Strain normal to the plane of C (diamond) as a function of biaxial strain in the (111) plane

Using VASP with r2SCAN, runs for C (diamond) at different values of biaxial strain in the (111) plane are made until the strain normal to the plane comes within 0.02 % of 0.12 %. Available settings for the runs: -2.4, -1.2, +1.2 and +2.4 %, and no others.

The search starts at +1.2 %, which gives -0.11 %. Because a crystal that is stretched in a plane usually gets thinner across it, a value that is too low means stepping toward -1.2 %. Result: 0.12 %. That is within tolerance, so the search stops here.